The aim is to find which of 9 crystals that contain strontium has a bulk modulus of 135.1 GPa, within 5.0 GPa. The bulk modulus is calculated with SevenNet-l3i5 in SevenNet, one candidate at a time. Earlier calculations provide the volume per atom for every candidate. These values are collected in the following table.

```
candidate,structure,volume per atom (Å³)
BaSrZnP2,Cmc2_1,27.44
Ba3SrMn4O12,P-3m1,13.21
BaSrPb2O6,P4/mmm,16.17
Sr2CaSn3O9,P4/mmm,13.75
Sr3NbAlO7,I4mm,13.68
SrAl2PbO6,P4/mmm,11.23
Sr3SnO,Pm-3m,27.84
Sr2NbSnO6,C2/m,13.86
BaSrHfTiO6,F-43m,13.58
```

Previous work on crystals that contain strontium indicates that a larger volume per atom usually accompanies a lower bulk modulus. This relation helps decide which candidate to try next. We begin with Sr2CaSn3O9, for which the calculation gives 145.3 GPa. To bring the value down toward the target, we move to a larger volume per atom with BaSrPb2O6, whose volume per atom is 16.17 Å³. Its result is 106.7 GPa. A straight line through the last two results puts the target at a volume per atom of about 14.39 Å³. Of the candidates left, Sr2NbSnO6 (13.86 Å³) comes nearest, and it gave 120.7 GPa. The closest that any computed crystal came was 145.3 GPa, for Sr2CaSn3O9. The earlier results and the search rule suggest that a crystal meeting the target of 135.1 GPa would have a volume per atom between 13.75 Å³ and 13.86 Å³. As no untried candidate lies between these two values, the search ends at this point with no crystal found.